Which of 10 single layers has an effective electron mass of 0.183 mₑ, within 0.020 mₑ? The effective electron mass is calculated with rev-vdW-DF2 in VASP, one candidate at a time. Previous calculations supply the minimum direct gap for all candidates. They are collected in the following table.

```
candidate,minimum direct gap (eV)
Cd3Br4Cl2,3.3
Ge3SnSe4,1.2
InSe,1.6
LiH2NO3,2.6
AlSe,2.7
Al2InTlBr8,2.4
Tl4O3,1.3
Hf3Se5S,1.5
BiSb3Te5Se,0.9
Bi2Te3,1.2
```

Guide for the search: in earlier results for single layers, a larger minimum direct gap mostly came with a larger effective electron mass.

We start with Hf3Se5S and obtain 0.339 mₑ.

The result is too high. With a smaller minimum direct gap of 1.3 eV, Tl4O3 is next and gives 0.297 mₑ.

The value exceeds the target. A crystal with a smaller minimum direct gap is next, Ge3SnSe4 with 1.2 eV, and it gives 0.180 mₑ.

The match is within the tolerance, so the search over crystals is complete.